Share of Ru replaced by Ni as a means of setting the volume per atom of AlRu (CsCl type)

We determine the share of Ru replaced by Ni at which the volume per atom of AlRu (CsCl type) reaches 12.626 Å³ to within 0.070 Å³, using PBEsol calculations in VASP. The settings considered here are limited to 0, 33.3, 66.7 and 100 %.

The first calculation, at 100 %, gives 11.730 Å³. The starting setting lay at the end of the available range and produced a value that was too low. Only settings on one side are thus admissible, and 33.3 %, tested next, gives 12.671 Å³. The result agrees with 12.626 Å³ to within the tolerance, so the search ends here, after two runs in total.